I ask at which biaxial strain in the (001) plane the volume per atom of MgGeO3 (Pnma) reaches 9.141 Å³, within 0.009 Å³, and answer it with LDA calculations in CP2K 2026.2. The available settings are limited to -0.5, 0, +0.5 and +1 %. No other settings can be run.

Beginning with 0 %, I get 9.015 Å³. With the value too low at this point, I use the fact that stretching a crystal usually gives it more volume. Accordingly I run +0.5 % next, which gives 9.079 Å³. From the last two runs, a straight line points to about +0.98 %. At +1 %, the nearest available setting, the result is 9.142 Å³. This result lies close enough to 9.141 Å³, and the search ends after three runs.